At which biaxial strain in the (010) plane does the band gap of MgSbF5 (P2_1/c) reach 4.276 eV, within 0.006 eV? This is answered by calculations with PBE in Quantum ESPRESSO 7.5. The admissible settings are -0.8, 0, +0.8 and +1.6 %, and no values between them are computed.

We begin at +1.6 %, which yields 4.314 eV.
An extreme setting was used first, and the value it produced is above the target. Because no setting lies further out, the search proceeds inward to 0 %, which gives 4.229 eV.
A straight line through the last two points puts the target near +0.88 %. We run at +0.8 %, the nearest available setting, and obtain 4.272 eV.
The result lies within the tolerance of the target value, and the search stops after three runs.